### Using the biaxial strain in the (010) plane to reach a target in-plane stress for Sc2ZrAs2S2 (Pmmm)

In this example, the question is at which biaxial strain in the (010) plane the in-plane stress of Sc2ZrAs2S2 (Pmmm) reaches -4.61 GPa, within 0.80 GPa. To answer it, we run calculations with PBEsol in Quantum ESPRESSO 7.5. Keep in mind that runs can only be done at the following settings: -3, -1.5, +1.5 and +3 %.

As a first run, we take +3 %. This gives 6.27 GPa. So far the value is too high. Since more stretching needs more tensile stress, the next setting should lie on the side this points to, so we try -1.5 %. It gives -4.16 GPa. That is within the tolerance of the target, so the search is finished.